**Finding the pressure that gives MgZnAsCl (P3m1) a target minimum direct gap**

The question is at which pressure the minimum direct gap of MgZnAsCl (P3m1) reaches 0.562 eV, within 0.006 eV. This is answered by calculations with HSE06 in VASP. Geometries were taken from a previous relaxation with r2SCAN. Apart from 0, 1.5, 3 and 4.5 GPa, no settings are accessible to the runs.

At 3 GPa, a value of 0.576 eV is obtained. Too high a value is obtained. To find the direction, a further run was made at 0 GPa, with a result of 0.392 eV. The target lies between the results at 0 GPa and 3 GPa, so 1.5 GPa is tried next. It gives 0.561 eV. The result is close enough to the target of 0.562 eV, and three runs were needed in total.